## Adjusting pressure to obtain a given volume per atom for Ti2O3 (R-3m)

Aim: the pressure that brings the volume per atom of Ti2O3 (R-3m) to 21.868 Å³, within 0.300 Å³. Method: PBE in VASP. The set of settings I can compute is fixed to 0, 1.5, 3 and 6 GPa, and no other setting can be checked.

I start at 0 GPa. The result is 23.524 Å³. The last run left the value too high. Given that pressure lowers the volume per atom, the next setting should be 1.5 GPa. With it I get 21.821 Å³.

This is close enough to 21.868 Å³, so no further run is needed. An interpolation between the runs puts exactly 21.868 Å³ at roughly 1.46 GPa.